You vary the biaxial strain in the (0001) plane for GaInAs2 (P3m1) until its density comes to 5.205 g/cm³ within 0.006 g/cm³. The calculations run in GPAW with PBE. Only the settings -1.5, -1, -0.5 and 0 % are available for runs.

At -0.5 %, the first calculation yields 5.243 g/cm³. The current value is too high. From physics we know that stretching a crystal usually lowers its density, so 0 % is the sensible next choice. It yields 5.203 g/cm³. This lies within the tolerance, so the search stops. An interpolation between the runs puts exactly 5.205 g/cm³ at about -0.025 %.